The question for Mo (bcc) is at which uniaxial strain along z its energy above the undeformed crystal reaches 9.4 meV/atom, within 1.0 meV/atom. We answer it with r2SCAN calculations in the unnamed code. We can run the calculations at +0.5, +1, +1.5, +2, +2.5 and +3 % and at no other settings.

The first run, at +1 %, gives 2.3 meV/atom.

So far the result is too low. We know that the energy rises as the crystal is deformed further, so that points to +2 % as the next setting. It gives 9.2 meV/atom. The search ends here, since this is within the tolerance. Total: two runs.